Target ionisation energy among films with (001) faces

Calculations with r2SCAN in VASP are made one candidate at a time to find which of 16 films with (001) faces has an ionisation energy of 4.350 eV, within 0.200 eV. All structures were relaxed with PBEsol before these calculations. The table lists the band gap of the candidates, as obtained in earlier calculations.

| candidate | crystal structure | film | band gap (eV) |
|---|---|---|---|
| Li3Ag2Br5(001) | – | 14 Å, Ag at the surface | 1.7 |
| AlGaInN3(001) | P2_1 | 14.7 Å | 2.1 |
| CaTe(001) | rock salt | 12.6 Å | 2.1 |
| Si(001) | diamond | 6.8 Å, H-capped | 1.9 |
| Ta2O5(001) | C2/c | 13.4 Å | 3.1 |
| SnTe2(001) | Pa-3 | 7.5 Å | 0.7 |
| ZrO2(001) | – | 8 Å, Zr at the surface | 3.5 |
| Si3Ge(001) | P2/m | 13.4 Å, H-capped | 0.9 |
| Cs2AgAuCl4(001) | – | 11 Å, Au at the surface | 2.0 |
| Si5S2O8(001) | – | 9 Å, S at the surface | 3.4 |
| SiGeO4(001) | P2_1/c | 9.4 Å | 3.3 |
| PtSb2(001) | Pa-3 | 6.5 Å | 0.3 |
| TeO2(001) | P4_12_12 | 9.3 Å | 2.7 |
| SiO2(001) | P4_12_12 | 7.0 Å | 4.1 |
| SnF2(001) | P4_12_12 | 10.2 Å | 3.2 |
| KF(001) | rock salt | 10.6 Å | 6.1 |

Among films with (001) faces, those with a larger band gap have mostly had a higher ionisation energy in earlier results, and the search uses this as a guide.

The first candidate is Li3Ag2Br5(001), with a calculated ionisation energy of 5.028 eV.

The result is too high. The next candidate, Si3Ge(001), has a smaller band gap (0.9 eV) and gives 4.552 eV.

A linear estimate based on the last two results points to a band gap of about 0.6 eV, and SnTe2(001), the nearest remaining candidate at 0.7 eV, yields 4.416 eV.

This crystal therefore meets the criterion, and the search stops after three runs.